### A wanted bulk modulus among crystals that contain silicon

Here, 8 crystals that contain silicon are candidates. One of them should have a bulk modulus of 150 GPa, within 1 GPa. The candidates are calculated one by one with PET-OMat-S, using UPET.

Values of volume per atom from earlier calculations are available for all candidates. They are shown here.

| candidate | structure | volume per atom (Å³) |
|---|---|---|
| MnCo2RuSi2 | P-3m1 | 11.73 |
| ZrTa3Si4 | Pmmm | 16.43 |
| Ni4Pd3Si | Pm | 12.63 |
| Si8GeC7 | Pm | 11.52 |
| Ni2PtSi4 | R-3m | 13.89 |
| Co2PtRuSi8 | R3m | 14.31 |
| CoPtSi2 | Pmn2_1 | 13.61 |
| TiVSi4 | F222 | 13.46 |

It has been found for crystals that contain silicon that, where the volume per atom is larger, the bulk modulus is mostly lower. This guides the search.

First, Ni2PtSi4 is calculated. The result is 160 GPa. The value is too high. The next candidate, Co2PtRuSi8, has a larger volume per atom (14.31 Å³). For it, 150 GPa is obtained. The crystal sought has therefore been found.